Our goal: tune the biaxial strain in the (0001) plane until the minimum direct gap of AlGa7N8 (P3m1) comes to 2.101 eV, to within 0.004 eV. Each run is a PBEsol calculation done in VASP. The list of possible settings is short: -2, -1, 0, +1 and +2 %. Nothing outside that list can be run.

First we try 0 %. The result is 2.057 eV. That falls short of the target. Since one run can't show the direction, we also try +2 %, which gives 1.870 eV. Wrong direction. We turn around and try −2 %, which gives 2.112 eV. The runs at −2 % and 0 % bracket the target. At −1 %, between them, we get 2.093 eV. The target lies between the results for −2 % and −1 %, which are neighbouring settings, but neither result is within the tolerance. The closest is −1 %, with 2.093 eV. A straight line between the two results reaches 2.101 eV at about −1.4 %.